## Tuning the lattice parameter c of Sr2TiO4 (I4/mmm) by share of O replaced by Se

The aim is to find the share of O replaced by Se that brings the lattice parameter c of Sr2TiO4 (I4/mmm) to 12.815 Å, within 0.070 Å. Each run is an r2SCAN calculation in the unnamed code. For reference, the available settings are 0, 2.78, 5 and 12.5 %, and no others.

A first run is made at 12.5 %. The result is 16.308 Å. A value above the target at the outermost setting leaves settings on one side only. The next, 5 %, yields 12.970 Å.

That was a step in the right direction, though too short. At 0 %, further along, the result is 12.585 Å. A straight line through the last two runs reaches the target at about 3.0 %. The nearest available setting is 2.78 %, which gives 12.798 Å. With this, the target of 12.815 Å is reached within the tolerance, and no further runs are needed.